Search over 12 crystals of three elements for a volume per atom of 18.617 Å³, within 0.700 Å³. One rev-vdW-DF2 calculation per candidate, run in CP2K 2026.2.

Known mean atomic mass of each candidate:

| candidate | structure | mean atomic mass (u) |
|---|---|---|
| WAsBr | Pm | 112.9 |
| Lu4Ti3O12 | R-3 | 54.5 |
| GeSnP2 | I-42d | 63.3 |
| WSnS4 | P-6m2 | 71.8 |
| HfTaN2 | P-3m1 | 96.9 |
| Ge2SeS | Pmn2_1 | 64.1 |
| Cd2TeSe | P4mm | 107.8 |
| Ge5Te4Se | I4/mmm | 95.3 |
| Sc2Ge2Se5 | P-3m1 | 70.0 |
| AlWS4 | C2/m | 56.5 |
| In3As2P | C222 | 87.5 |
| Pb5Te2Se3 | R-3m | 152.8 |

For crystals of three elements, earlier results link mean atomic mass and volume per atom: where the mean atomic mass is higher, the volume per atom is mostly larger as well. This sets the order of the search.

1. The first candidate is Pb5Te2Se3. Its volume per atom comes out as 32.690 Å³.
2. To bring the value down, In3As2P is chosen for its lower mean atomic mass (87.5 u). Result: 28.575 Å³.
3. Too high, so a crystal with a lower mean atomic mass is next: Lu4Ti3O12 (mean atomic mass 54.5 u). It gives 11.091 Å³.
4. From the last two results on a straight line, the target lies at about 68.7 u in mean atomic mass. The run on Sc2Ge2Se5 (70.0 u) gives 23.792 Å³.
5. A straight line through the last two results puts the target at a mean atomic mass of about 63.7 u. Nearest remaining: Ge2SeS (64.1 u), which gives 22.819 Å³.
6. Too high. AlWS4, whose mean atomic mass is 56.5 u, is lower in mean atomic mass and gives 18.414 Å³.

This crystal meets the target within the tolerance. The search stops here.